Density as the selection criterion among crystals of two elements

Which of 13 crystals of two elements has a density of 9.64 g/cm³, within 0.40 g/cm³? To answer this, rMS-RPBEl calculations in VASP 6.6.1 were run for one candidate at a time.

The candidates and their known mean atomic masses are listed below.

| candidate | mean atomic mass (u) |
|---|---|
| MoSi2 (I4/mmm) | 51 |
| TiSi (Pnma) | 38 |
| Ag3Pt (Cu3Au type) | 130 |
| YSb (CsCl type) | 105 |
| NiSe2 (Pnnm) | 72 |
| InCu2 (cubic Laves) | 81 |
| Pt3Mo (I4/mmm) | 170 |
| TaMo2 (P4/mmm) | 124 |
| RhMo3 (Pm-3n) | 98 |
| Sn3Sb (I-42d) | 119 |
| Ta2Co (I4/mcm) | 140 |
| TiS2 (Pca2_1) | 37 |
| WMo2 (P4/mmm) | 125 |

The choice of candidates followed a trend seen in earlier results for crystals of two elements: where the mean atomic mass was higher, the density was mostly higher as well.

For WMo2, the first candidate, the result was 13.27 g/cm³. Above target, so the search moved to a lower mean atomic mass: RhMo3 (98 u) gave 10.68 g/cm³. The last two results, joined by a straight line, pointed to a mean atomic mass of about 87 u. Among the remaining crystals, InCu2 was closest at 81 u, giving 9.09 g/cm³. The search ended without a match. Based on the results so far and the rule that guided the search, the wanted crystal was expected to have a mean atomic mass between 81 u and 98 u, but no untried candidate fell in that range. The closest result was that of InCu2, at 9.09 g/cm³.